## Crystals of space group Cm that contain tin screened for minimum optical phonon frequency

The question is which of 11 crystals of space group Cm that contain tin has a minimum optical phonon frequency of 52 cm⁻¹, within 4 cm⁻¹. I calculated the minimum optical phonon frequency for one candidate at a time, with PBEsol in the unnamed code.

Here is the mean nearest-neighbour distance of each candidate, taken from earlier calculations.

| candidate | mean nearest-neighbour distance (Å) |
|---|---|
| SiGe3Sn2N8 | 1.946 |
| SnC7 | 1.531 |
| Ge2SnTe2Se | 2.787 |
| Si3Sn2 | 2.464 |
| SiSnC8 | 1.644 |
| Cu2HgSnTeSeS2 | 2.397 |
| ZnAg2SnSe3S | 2.434 |
| CaCu2SnSe3S | 2.403 |
| ZnCu2SnSe3S | 2.341 |
| HfSnO4 | 1.990 |
| In3Sn | 2.857 |

Earlier results for crystals of space group Cm that contain tin show that those with a larger mean nearest-neighbour distance mostly have a lower minimum optical phonon frequency. I used that to choose among the candidates.

I started with In3Sn, which gives 35 cm⁻¹.

The result is below the target. I moved to a crystal with a smaller mean nearest-neighbour distance, Ge2SnTe2Se with 2.787 Å. It comes out at 46 cm⁻¹.

Too low, so I picked Si3Sn2, whose mean nearest-neighbour distance is smaller at 2.464 Å. Its result is 59 cm⁻¹.

The short answer is that the search found nothing. In total it took three runs. Based on what we computed and on the search rule, the mean nearest-neighbour distance we need lies between 2.464 Å and 2.787 Å. I went through the candidates we had not tried yet. None of them has a mean nearest-neighbour distance in that range. The best we got was 46 cm⁻¹, for Ge2SnTe2Se.